The task is to determine the strain along [100] under uniaxial stress that brings the density of BaSrTa2O6 (P4/mmm) to 8.556 g/cm³ ± 0.009 g/cm³, by calculations with PET-MAD-S 1.6 in UPET 0.3.1. No setting other than -1.6, -0.8, 0, +0.8 and +1.6 % is available for a run.

Starting at -1.6 %, the calculation returns 8.597 g/cm³. So far the result is too high. It is known that stretching a crystal usually lowers its density. The search therefore moves to 0 %, which gives 8.506 g/cm³. By a linear estimate from the two most recent runs, the target lies at about -0.88 %. At -0.8 %, the nearest available setting, the result is 8.552 g/cm³. The target was 8.556 g/cm³. This result is within the tolerance, so no further run is needed.